Finding the strain along a shortest lattice vector under uniaxial stress that sets the mean nearest-neighbour distance of CdSnSe2 (single layer)

Goal: find the strain along a shortest lattice vector under uniaxial stress that gives CdSnSe2 (single layer) a mean nearest-neighbour distance of 2.6562 Å, to within 0.0005 Å. Each run is a PBE calculation in GPAW 26.7.0. The available settings are 0, +0.75, +1.5 and +3 %. No other settings can be run.

At +3 %, the first run gives 2.6631 Å. So far the result is too high. We know that stretching a crystal usually moves its atoms apart. This points to +0.75 %, which gives 2.6563 Å. That matches 2.6562 Å within the tolerance, and the search is done.